We want to know the biaxial strain in the (11-20) plane for which the strain normal to the plane of Ag (hcp) comes to -1.0 % within 0.2 %. Calculations with SevenNet-0, carried out in SevenNet, will tell us. Keep in mind that runs are available only at -1.5, -0.75, +0.75 and +1.5 %, so the answer has to be one of these values.

As a starting point we take +1.5 %, and the result is -1.9 %.

Since the value is too low and a crystal that is stretched in a plane usually gets thinner across it, there is no need to test settings on the other side. The next run, at +0.75 %, produces -1.0 %.

This lies within the tolerance of the target, so the search ends here.